# Selection of a crystal with a prescribed electron affinity from films with (11-20) faces

This entry documents a search among 12 films with (11-20) faces for an electron affinity of 1.4 eV (tolerance 0.1 eV), evaluating candidates individually with r2SCAN in VASP 6.6.1. Prior to these calculations, all structures had been relaxed using PBEsol.

Values of band gap from earlier calculations are available for all candidates and are shown here.

```
candidate            crystal structure                     film  band gap (eV)
GeSb2Se4(11-20)                   R-3m                    3.9 Å           1.48
TiSiC2(11-20)                     P3m1                    4.9 Å           0.61
CsKZn2P2(11-20)                      –   8 Å, Cs at the surface           1.64
GeSn(11-20)                   wurtzite          6.5 Å, H-capped           2.00
TlBiTeSe(11-20)                    R3m                    8.7 Å           1.09
Al2PN(11-20)                      P3m1                    6.9 Å           1.99
MgO2(11-20)                       R-3m                    7.9 Å           2.85
Al5As2P3(11-20)                    R3m                    7.9 Å           1.56
Ge4SnTe2S3(11-20)                  R3m                    8.1 Å           0.93
LaH2F(11-20)                    P6/mmm                    4.1 Å           3.68
Mg5Zn5Te4Se6(11-20)                  –  10 Å, Te at the surface           2.81
AlBAsN(11-20)                      R3m                    9.8 Å           1.01
```

In earlier results for films with (11-20) faces, the electron affinity was mostly smaller when the band gap was larger. This tendency is used to select among the candidates. The first calculation, for TiSiC2(11-20), yields 3.7 eV. As the result exceeds the target, the next candidate should have a larger band gap. Mg5Zn5Te4Se6(11-20), with 2.81 eV, yields 3.2 eV. The value is above the target. Next comes a crystal with a larger band gap: LaH2F(11-20), at 3.68 eV. Its result is 1.4 eV. LaH2F(11-20) gives 1.4 eV, which meets the target of 1.4 eV, after three runs.